## Biaxial strain in the (001) plane needed for a given in-plane stress in Mg4MnO5 (I4/mmm)

For Mg4MnO5 (I4/mmm), the aim is to locate the biaxial strain in the (001) plane at which the in-plane stress equals 5.2 GPa within 0.6 GPa. The runs below were done with rigid-ion Morse in LAMMPS 22 Jul 2025. For this question the available runs cover -2, -1, +1 and +2 % only.

Starting at -2 %, the calculation gives -7.1 GPa.

So far the result is too low. It is known that more stretching needs more tensile stress, so -1 % is the natural next step, and it gives -3.3 GPa.

Taking a straight line through the previous two runs, the target falls at about +1.2 %, and the closest setting that can be used, +1 %, produces 2.9 GPa.

By a linear estimate from the last two runs, the target should lie near +1.7 %. Using the closest available setting, +2 %, gives 5.3 GPa.

This result lies within the tolerance, and the search ends.